This part looks for a crystal among 13 films with (0001) faces that contain oxygen whose surface energy is 1.158 J/m², with a tolerance of 0.030 J/m². Candidates are calculated one after the other with PET-OMAD-S, using UPET 0.3.1. For each candidate, the mean nearest-neighbour distance has been calculated before, and the values are given in the table below.

```
candidate     crystal structure    film  mean nearest-neighbour distance (Å)
Ga2O3(0001)                R-3c   4.5 Å                               1.8271
SnO2(0001)               P3_121   6.3 Å                               1.9786
GaInO3(0001)                R-3  18.8 Å                               1.9878
MgNiO3(0001)                R-3   4.5 Å                               1.8696
In2O3(0001)                R-3c   9.8 Å                               2.0827
SiO2(0001)               P3_121   5.5 Å                               1.5773
Al2O3(0001)              P3_121   5.5 Å                               1.6973
ZnSnO3(0001)                R-3   9.4 Å                               1.9749
AlCoO3(0001)                R-3   8.6 Å                               1.8326
MgTiO3(0001)                R-3   9.2 Å                               1.8850
Y2O3(0001)                P-3m1  11.8 Å                               2.2611
GeO2(0001)               P3_121   5.7 Å                               1.7009
YOF(0001)                  R-3m   6.3 Å                               2.2746
```

Earlier results for films with (0001) faces that contain oxygen show that those with a larger mean nearest-neighbour distance mostly have a lower value of the surface energy. This was used to guide the choice of candidates.

The search starts with ZnSnO3(0001), which gives 0.459 J/m². The value is too low. The next choice is therefore Al2O3(0001), which has a smaller mean nearest-neighbour distance of 1.6973 Å, and its result is 1.477 J/m². A linear estimate points to a mean nearest-neighbour distance of about 1.7843 Å. Among the remaining crystals, Ga2O3(0001) is closest (1.8271 Å). For it, 1.173 J/m² is found. The result is within the tolerance, which means this crystal is the answer, found after three runs.